**Adjusting the strain along [010] under uniaxial stress to set the Fermi velocity of La3Sc (Imm2)**

We sought the strain along [010] under uniaxial stress at which La3Sc (Imm2) had a Fermi velocity of 1.887 ×10⁵ m/s, within 0.006 ×10⁵ m/s, and answered the question with LDA in VASP. The calculations started from structures that had already been relaxed with r2SCAN. No settings other than -2.4, -1.2, 0, +1.2 and +2.4 % could be used for the runs.

The search began at 0 %, where the value came out at 1.904 ×10⁵ m/s. The value was too high. Since one run alone did not indicate the direction, a second one followed at -2.4 %, giving 1.992 ×10⁵ m/s.

The previous step had been in the wrong direction. A run on the opposite side, at +1.2 %, gave 1.872 ×10⁵ m/s. No setting met the tolerance. The target of 1.887 ×10⁵ m/s fell between the results for the adjacent settings 0 % and +1.2 %, of which +1.2 % came closer with 1.872 ×10⁵ m/s. Linear interpolation placed the target at about +0.6 %.